Calculations with MS2 in VASP 6.6.1 are used to find out which pressure brings the band gap of Ba2TiSnO6 (P4/mmm) to 2.250 eV, to within 0.004 eV. Calculations can only be carried out at the following settings: 0, 2, 4 and 6 GPa.

A first run is made at 0 GPa, and it gives 2.191 eV. Since the first result was too low and it came from the setting at the very end of the range, the search had to move in the only direction left. This led to 4 GPa, which gave 2.250 eV. The result is within the tolerance, so the search is complete after two runs.